The search looks among 12 crystals that contain oxygen for one with a density of 5.937 g/cm³, within 0.100 g/cm³. Each candidate is calculated in turn with PBE in the unnamed code. The mean atomic mass is already available for each candidate. It is shown in the table.

```
candidate,mean atomic mass (u)
ScPb2BiO6 (Amm2),76
BiPO4 (Pbcn),51
Sr2NiTeO6 (I4/m),46
GaInCuO4 (R3m),45
BaO (rock salt),77
Sr2TiNbO6 (P4/mmm),41
VMoO5 (I4mm),32
ZrTeO (P2_13),78
BaCaRu2O6 (Imm2),48
Hf2SiGeO8 (I-4),49
ZrHfMo2O8 (P2/m),49
Mg2Al3InO8 (Cm),27
```

Earlier results for crystals that contain oxygen show that those with a higher mean atomic mass mostly have a higher density. This trend guided the choice of candidates.

The search starts with BiPO4. The result is 6.650 g/cm³. The value is too high. The search moves to a lower mean atomic mass. Sr2TiNbO6, with 41 u, gives 5.330 g/cm³. A linear estimate from the last two results gives a mean atomic mass of about 46 u. The closest remaining crystal is Sr2NiTeO6, at 46 u. Its result is 5.938 g/cm³. This crystal is the one sought. The search needed three runs in total.